Which of 9 point defects in crystals that contain cadmium has a maximum gap near the Fermi level of 0.63 eV, within 0.04 eV? To find out, I calculated the maximum gap near the Fermi level of the candidates one at a time with PBEsol in GPAW 26.7.0. For each candidate, the distance to the site's neighbours has been calculated previously and is given in the following table.

```
candidate,crystal structure,defect,mean distance to neighbours (Å)
Cd2SeS,P3m1,11.1% Cl,2.785
Ga2CdSe4,I-4,"Hg-doped, cell of 35 atoms",2.648
AlInCdO4,R3m,"Cl-doped, cell of 28 atoms",2.422
ZnCdSeS,Pmm2,"Cl-doped, cell of 32 atoms",2.681
ZnCd2Te3,P3m1,"Hg-doped, cell of 24 atoms",2.794
CdHgSeS,R3m,"Sb-doped, −1.5% biaxial strain in the (0001) plane, cell of 28 atoms",2.680
CdHg2Te3,Imm2,"Bi-doped, cell of 30 atoms",3.026
CdPbSe2,R-3m,"Bi-doped, cell of 28 atoms",2.963
MgIn4CdO8,F-43m,12.5% H,2.248
```

The search was guided by a trend seen in earlier results for point defects in crystals that contain cadmium, namely that a larger distance to the site's neighbours mostly comes with a smaller maximum gap near the Fermi level.

The first calculation, for Cl-doped ZnCdSeS, gave 0.87 eV.

To bring the value down, the next crystal needed a larger distance to the site's neighbours. I took Cd2SeS with 11.1% Cl, with 2.785 Å, and the result was 0.61 eV.

This is the crystal I was looking for, so the search ends here.